**Progress on matching a set minimum direct gap among crystals of three elements**

The question for this part of the work was which of 11 crystals of three elements reaches a minimum direct gap of 3.401 eV, within 0.200 eV. We answered it with HSE06 calculations in the unnamed plane-wave code, one candidate after another. The mean nearest-neighbour distance of each candidate is known from earlier calculations and is listed in the table below.

```
candidate         structure  mean nearest-neighbour distance (Å)
SiGeO4                F-43m                                1.621
PbTiO3                 P4mm                                1.966
TiSiC2                P-4m2                                1.938
Ga4InP5                 R3m                                2.379
SrSiO3     cubic perovskite                                1.976
AlBAs2                 P3m1                                2.209
Ga4SbAs3                 Cm                                2.486
TiSiO4                F-43m                                1.646
ZnSiP2                I-42d                                2.285
ScIn3C3            P6_3/mmc                                2.269
SrTiO3               I4/mcm                                2.097
```

The selection was guided by the trend seen earlier for crystals of three elements, in which a larger mean nearest-neighbour distance mostly comes with a smaller minimum direct gap.

1. A first calculation, for PbTiO3, yielded a minimum direct gap of 3.962 eV.
2. The result was too high. We therefore chose a candidate with a larger mean nearest-neighbour distance, SrSiO3 with 1.976 Å, and obtained 5.532 eV.
3. The value for SrSiO3 went the wrong way, contrary to the rule we had assumed, so other influences besides the mean nearest-neighbour distance must play a part. We kept searching. With the value above the target, we moved to ScIn3C3, whose mean nearest-neighbour distance of 2.269 Å is larger, and found 1.113 eV.
4. A linear estimate from the latest two points places the target at a mean nearest-neighbour distance of about 2.117 Å, and SrTiO3, whose mean nearest-neighbour distance of 2.097 Å is closest among those left, gave 3.386 eV.

That matches the target of 3.401 eV, and the search was complete.